## Finding the biaxial strain in the (0001) plane that gives CsNaF2 (R-3m) the wanted band gap

Using PBE in Quantum ESPRESSO, I search for the biaxial strain in the (0001) plane at which the band gap of CsNaF2 (R-3m) equals 5.446 eV, within 0.006 eV. The settings at which I am able to carry out runs are 0, +0.5, +1 and +1.5 %.

I begin at 0 %, which gives 5.490 eV. My first run used a setting at the end of the range, and its value came out too high. Only settings on one side remain, so I try +0.5 % next, which gives 5.458 eV. I am moving the right way but have not arrived yet. The next run, at +1 %, gives 5.427 eV. Between the neighbouring settings +0.5 % and +1 % the result passes 5.446 eV, but neither of them comes within the tolerance. Of the two, +0.5 % is closer, giving 5.458 eV. If I draw a straight line between them, it meets the target at roughly +0.69 %.